Task: among 10 crystals of space group I4_1/a that contain oxygen, find one with a formation energy of -3.4930 eV/atom, within 0.0800 eV/atom. I compute one candidate at a time, using PW91 in SIESTA. From previous calculations, the candidates have the following volumes per atom:

\begin{tabular}{lr}
\hline
candidate & volume per atom (Å³) \\
\hline
BaAu2O4 & 15.7 \\
AgTcO4 & 14.0 \\
CaAu2O4 & 13.3 \\
YVO4 & 12.1 \\
LuVO4 & 11.6 \\
ZrTiO4 & 11.0 \\
SrAu2O4 & 14.4 \\
VInO4 & 11.5 \\
Au2PbO4 & 14.7 \\
HfSnO4 & 11.7 \\
\hline
\end{tabular}

For crystals of space group I4_1/a that contain oxygen, I know from earlier results that the formation energy is mostly higher when the volume per atom is larger. I pick candidates accordingly.

1. The first calculation, for HfSnO4, gives -2.4931 eV/atom.
2. Too high. Moving to a smaller volume per atom, the next choice is ZrTiO4 (11.0 Å³), which yields -3.4475 eV/atom.

This is the crystal I was looking for.